# Finding the share of Ga replaced by Al that gives Ga8As7P (Cm) its target bulk modulus

The question for Ga8As7P (Cm) is at which share of Ga replaced by Al its bulk modulus reaches 71.8 GPa, within 0.7 GPa. We answer it with MACE-MPA-0 calculations in MACE 0.3.16. The choice is restricted to the settings we can actually run, which are 25, 62.5, 75 and 100 %.

Starting point: 62.5 %, which gives 78.4 GPa. That is too high, and one run does not show which way to move, so the second run goes at 25 %. It gives 71.7 GPa. Close enough to the target of 71.8 GPa, so we are done after two runs.